Target: a density of 5.632 g/cm³ ± 0.020 g/cm³ for Ge (Ia-3). Runs with PBEsol in GPAW vary the biaxial strain in the (110) plane until the target is met. Runs are possible only at -1.5, 0, +1.5 and +3 %.

At 0 %, the first result is 5.749 g/cm³.

The value so far is too high. Since stretching a crystal usually lowers its density, the next run uses +1.5 %. It gives 5.634 g/cm³.

This lies within the tolerance, so the search ends after two runs.